# Tuning the mean nearest-neighbour distance of GaAlSb2 (P-4m2) by share of Ga replaced by In

For GaAlSb2 (P-4m2), we look for the share of Ga replaced by In that gives a mean nearest-neighbour distance of 2.76 Å within 0.01 Å, using PBE calculations in CP2K. We restrict the calculations to the settings 0, 33.3, 66.7 and 100 %, since the setup admits no others.

The first run, at 66.7 %, gives 2.73 Å.

Too low. A single run gives no direction, so we add a run at 0 %, which yields 2.70 Å.

The direction is wrong. We switch to the other side with a run at 100 %, which yields 2.76 Å.

With this result inside the tolerance around the target of 2.76 Å, the search concludes after three runs.